The question for LiMg2 (P6_3/mmc) is at which strain along [0001] under uniaxial stress its mean nearest-neighbour distance reaches 3.0421 Å, within 0.0040 Å. We answer it with PET-OMat-S calculations in UPET. We cannot choose the setting freely, because runs are possible only at -2, -1, 0, +1 and +2 %.

Our first run is at +2 %. It gives 3.0922 Å. Our current result is too high. We know from physics that stretching a crystal usually moves its atoms apart. This points to 0 % as the next setting, and the calculation gives 3.0491 Å. We continue in the same direction to -1 %, since the last step did not go far enough, and obtain 3.0302 Å. No setting meets the tolerance. The target of 3.0421 Å falls between the results for the neighbouring settings -1 % and 0 %, and there is no setting between these two to try. Of the two, 0 % comes closer, giving 3.0491 Å. Interpolating linearly, we would expect the target near -0.4 %.